**Adjusting thickness of a film with (100) faces to reach a specified electron affinity in SnO2 (rutile)**

Target: an electron affinity of 6.361 eV (tolerance 0.030 eV) for SnO2 (rutile), to be reached by adjusting the thickness of a film with (100) faces. Method PW91, code SIESTA. The choice of setting is restricted to 4.8, 7.2, 9.6 and 12 Å.

At 7.2 Å, the result is 6.552 eV.

The value is too high, and a single point gives no direction. A second run at 4.8 Å gives 6.357 eV.

This matches the target within tolerance. Two runs in total.